## Finding the biaxial strain in the (0001) plane that gives InAlN2 (P3m1) a target volume per atom

The study seeks the biaxial strain in the (0001) plane at which InAlN2 (P3m1) has a volume per atom of 13.29 Å³, within 0.03 Å³. We run SevenNet-l3i5 in SevenNet to find it. Runs are available at -1.6, -0.8, 0, +0.8 and +1.6 % and at no other setting.

We start at -0.8 % and obtain 13.15 Å³.

With the value too low, the study turns to the side that the physics favours, because stretching a crystal usually gives it more volume. It runs +0.8 % and obtains 13.45 Å³.

A straight line through the last two runs reaches the target at about -0.05 %. The nearest available setting, 0 %, gives 13.30 Å³.

The value is close enough to the target, so the search concludes after three runs.

The table below lists every run described above, in the order we carry them out.

```
strain (%)  volume per atom (Å³)
-0.8                       13.15
0.8                        13.45
0                          13.30
```